The minimum direct gap of SiC (P6_3mc) was to be brought to 4.17 eV, within 0.03 eV, by choosing the biaxial strain in the (0001) plane. Each run used HSE06@PBE in GPAW. The crystal structures had been relaxed with PBE before these calculations. Runs were possible only at 0, +1.5, +3 and +4.5 %.

The first run, at 0 %, gave 4.42 eV. An initial value above the target, obtained at the limit of the range, left settings on only one side to try. Next was +1.5 %: 4.40 eV. The result moved toward the target but fell short. A run further on, at +4.5 %, gave 4.07 eV. A straight line through the last two runs reached the target at about +3.6 %. The nearest available setting, +3 %, gave 4.24 eV. The search ended without a match. Neighbouring settings +3 % and +4.5 % bracketed 4.17 eV, yet both missed the tolerance. +3 % came nearest with 4.24 eV, and a straight line between the two results crossed the target near +3.6 %.